# The maximum zone-centre phonon frequency without LO shift of ScTe (NiAs type) and the biaxial strain in the (0001) plane that delivers it

We set out to find which biaxial strain in the (0001) plane gives ScTe (NiAs type) a maximum zone-centre phonon frequency without LO shift of 223 cm⁻¹, within 1 cm⁻¹, by calculating with PBEsol in the unnamed code. Only certain settings are open to the calculations here, namely 0, +1, +2 and +3 %.

The opening run is made at 0 % and returns 228 cm⁻¹.

The search began at an extreme setting, and the result came out too high. That leaves settings on one side only. Trying +1 % next gives 225 cm⁻¹.

Drawing a straight line through the two most recent results puts the target near +1.7 %. We run at +2 %, the closest setting on offer, and get 222 cm⁻¹.

The result is within the tolerance, so the search finishes after three runs.

Below, the runs are listed one by one, in the same order as they were performed.

| strain (%) | max. phonon at Γ, no LO shift (cm⁻¹) |
|---|---|
| 0 | 228 |
| 1 | 225 |
| 2 | 222 |